**The minimum direct gap of Si (diamond) as a function of shear strain between [110] and [001], with a search for a target value**

Here I determine, with r2SCAN calculations in GPAW, the shear strain between [110] and [001] at which Si (diamond) has a minimum direct gap of 2.62 eV within 0.02 eV. Runs were possible only at 0, +1.12, +2.25 and +3.38 %, so the answer is limited to these settings.

Starting at 0 %, I get 2.75 eV.

At the extreme setting used first, the computed value is too high. The remaining settings lie on a single side, and +2.25 % is taken next. It gives 2.49 eV.

The last two runs, joined by a straight line, point to about +1.1 %. I take +1.12 % as the nearest setting and obtain 2.62 eV.

This falls within the tolerance, so I ended the search.